## Finding the pressure at which BaF2 (fluorite) reaches a set density

Target: a density of 5.126 g/cm³ for BaF2 (fluorite), with a tolerance of 0.030 g/cm³. The setting to vary is the pressure, and the calculations use PBEsol in VASP. Only the settings 0, 2, 4, 6 and 8 GPa are available, so the search is limited to these values.

Run one is at 0 GPa. It gives 5.054 g/cm³. Because pressure raises the density and the current value is too low, the next setting to try is 4 GPa. This yields 5.343 g/cm³. The target lies between the results at 0 GPa and 4 GPa, so we run at 2 GPa, which lies between them. It gives 5.208 g/cm³. We end the search without a match. The neighbouring settings 0 GPa and 2 GPa bracket the target of 5.126 g/cm³, yet both miss the tolerance. 0 GPa comes closest, giving 5.054 g/cm³, and a linear estimate puts the target at about 0.9 GPa.